**Search among crystals of space group Imma that contain gallium for a chosen volume per atom**

PET-OMat-S calculations in UPET 0.3.1 are used to find, among 11 crystals of space group Imma that contain gallium, one with a volume per atom of 21.6 Å³. A result within 0.4 Å³ counts as a match. Candidates are calculated one by one. The mean atomic mass is available for all candidates before the search. The list follows.

| candidate | mean atomic mass (u) |
|---|---|
| ScAlGaInN4 | 39.1 |
| AlGaH6 | 12.8 |
| CaGa2 | 59.8 |
| GaInAs2 | 83.6 |
| AlGaS3 | 38.6 |
| MgGaInO4 | 39.0 |
| InGaZnO4 | 44.8 |
| AlGaSe3 | 66.7 |
| AlGaTe3 | 95.9 |
| GaInCdO4 | 51.6 |
| Sc3GaN4 | 32.6 |

Earlier data on crystals of space group Imma that contain gallium link the mean atomic mass to the volume per atom. A higher mean atomic mass there mostly means a larger volume per atom. This directs the search.

The search starts with InGaZnO4. The result is 12.0 Å³. The result is below the target. The next candidate should have a higher mean atomic mass. GaInAs2, at 83.6 u, gives 21.7 Å³. The crystal meets the target. No further candidates are needed.